The search concerned 12 crystals that contain indium. A bulk modulus of 64.42 GPa, with a tolerance of 2.00 GPa, was to be found, and the candidates were calculated one at a time at the PET-OMAD-S level with UPET 0.3.1.

Values of volume per atom from earlier calculations are collected below for all candidates.

| candidate | structure | volume per atom (Å³) |
|---|---|---|
| Lu2Zn3In3 | Pmm2 | 20.2 |
| AlIn2AsP2 | P3m1 | 24.5 |
| GaInCu2Se4 | I-4 | 22.8 |
| GaInBiAs | Pmm2 | 29.8 |
| GaInSbAs | Pmm2 | 28.4 |
| Al2InSbAs2 | P3m1 | 26.4 |
| Lu2In3Sn3 | Pmm2 | 24.0 |
| AlIn3SbAsP2 | Cm | 26.8 |
| AlGaInSb3 | P1 | 30.6 |
| LuInPd2 | Heusler | 18.1 |
| Mg2VInO6 | Cc | 11.9 |
| Al2InAsP2 | P3m1 | 22.8 |

Among crystals that contain indium, a larger volume per atom has mostly been found together with a lower bulk modulus in earlier results. The choice of the next candidate is guided by this. The search was started with Lu2In3Sn3. Its bulk modulus was found to be 61.65 GPa. Since the last result was too low, a candidate with a smaller volume per atom was taken. For GaInCu2Se4 (22.8 Å³), 63.07 GPa was obtained. The target of 64.42 GPa is thus met within the tolerance, and the search is concluded after two runs.